## Searching crystals of space group P-62m for a wanted longitudinal speed of sound

The aim here is to find, among 12 crystals of space group P-62m, one with a longitudinal speed of sound of 5.57 km/s to within 0.10 km/s. Each candidate is calculated in turn using MACE-MPA-0 in MACE.

For guidance, the table below gives the known mean atomic mass of every candidate.

| candidate | mean atomic mass (u) |
|---|---|
| LaInAu | 150.23 |
| FeNiSb | 78.77 |
| Ti3Co3Si2Sn | 55.03 |
| Ti3Co3Si2Ge | 49.91 |
| LiY3Se2S3 | 58.64 |
| Al2Ir | 82.06 |
| CoMoSi | 60.99 |
| Ti3Co3Si2Pb | 64.86 |
| Zr3HfCr2N6 | 53.35 |
| Ga2Ni6B | 55.82 |
| Hf3Sb2S3 | 109.40 |
| Ni2As | 64.10 |

Looking at earlier results for crystals of space group P-62m, a higher mean atomic mass usually comes with a lower longitudinal speed of sound. The search makes use of this. The search opens with Ni2As, and its longitudinal speed of sound is 4.60 km/s. That is too low, so we turn to a crystal with a lower mean atomic mass: Ti3Co3Si2Ge, whose mean atomic mass is 49.91 u. It gives 6.74 km/s. A linear estimate from the last two results points to a mean atomic mass near 57.67 u. The nearest remaining candidate is LiY3Se2S3, at 58.64 u, which yields 4.07 km/s. A straight line through the last two results puts the target at a mean atomic mass of about 53.74 u. Of the remaining candidates, Zr3HfCr2N6 (53.35 u) comes closest, and it gives 6.14 km/s. The last result is too high, which points to a crystal with a higher mean atomic mass. For Ga2Ni6B, with 55.82 u, we get 5.58 km/s. That makes it the crystal the search was after, and it ends after five runs.